We search 12 crystals that contain hafnium for one whose effective hole mass equals 0.72 mₑ within 0.07 mₑ. Each candidate requires a calculation with r2SCAN, carried out in VASP. For each candidate, the minimum direct gap has already been calculated. These values are collected in the following table.

```
candidate           minimum direct gap (eV)
HfSnO4 (Cmmm)                         3.032
ZrHfSi2O8 (Immm)                      2.181
Hf3GeO8 (Pmmm)                        2.238
SrHfS3 (P3m1)                         1.784
SrSc2HfO6 (P4/mmm)                    2.042
ZrHf2TiO8 (Cm)                        3.538
HfSi5N8 (R-3m)                        2.484
Zr2HfSiO8 (C2/m)                      3.053
CsScHf2O6 (Amm2)                      4.195
HfTiSi2O8 (Immm)                      1.841
KScHf2O6 (Amm2)                       4.131
Hf2TiSnO8 (I-42m)                     2.734
```

Among crystals that contain hafnium, a larger minimum direct gap has mostly been found together with a larger effective hole mass in earlier results. The search makes use of this.

We begin with HfTiSi2O8, which gives 1.74 mₑ.

The value is above the target, which points to a smaller minimum direct gap. Accordingly, SrHfS3 (minimum direct gap 1.784 eV) is calculated and gives 0.69 mₑ.

This agrees with the target of 0.72 mₑ within the tolerance, which identifies the crystal sought after two runs.